Search over biaxial strain in the (010) plane for the volume per atom of Ti3Cr2N5 (C2/m)

At which biaxial strain in the (010) plane does Ti3Cr2N5 (C2/m) have a volume per atom of 9.189 Å³, within 0.020 Å³? To be answered by PBEsol calculations in Quantum ESPRESSO. Runs are available only at -0.8, 0, +0.8 and +1.6 %.

The first calculation, at 0 %, gives 8.953 Å³. Value so far is too low. Since stretching a crystal usually gives it more volume, the next setting is +1.6 %, which gives 9.181 Å³. This is within the tolerance around the target of 9.189 Å³, so the search ends here after two runs.